We determine the pressure for which the density of states near the Fermi level of WMoBr2N2 (P-6m2) equals 0.614 states/eV per atom within 0.009 states/eV per atom, and we do so by running PBE+D3(BJ) calculations in VASP 6.6.1. The calculations are possible at 0, 5, 10, 15 and 20 GPa and at no other setting.

At 0 GPa, our first run yields 0.708 states/eV per atom. I start at one end of the range, and the result is too high. This leaves settings on one side only. With 10 GPa, the value becomes 0.612 states/eV per atom. This meets the target of 0.614 states/eV per atom within the tolerance, and the search finishes after two runs.